Our target is a density of 5.48 g/cm³ for SiSn2C (R3m), within 0.01 g/cm³. We vary the biaxial strain in the (0001) plane and calculate each setting with PET-OMAD-S in UPET. We restrict the search to -1, -0.5, 0, +0.5 and +1 %, since these are the only settings at which a run is possible.

A first calculation at 0 % gives 5.53 g/cm³.

The value so far is too high. Since stretching a crystal usually lowers its density, we move to +0.5 %, which gives 5.49 g/cm³.

The result matches 5.48 g/cm³ within the tolerance, which ends the search.